Here is how I looked for the pressure that brings the shortest interatomic distance of ZnCu (CsCl type) to 2.531 Å, within 0.002 Å. All runs used PBEsol in the unnamed code. The setup allows runs at -2, -1, 0, 0.9, 2.1, 9, 15, 22.5 and 30 GPa, but not at any other setting.

I started at 9 GPa, which gave 2.471 Å. With the current value too low, and given that pressure usually brings the atoms closer together, the sensible next step was 0 GPa. It produced 2.519 Å. From a linear estimate through the last two runs, the target should be at about −2.25 GPa. At −2 GPa, the nearest available setting, the result was 2.531 Å. That was close enough, so the search ended after three runs.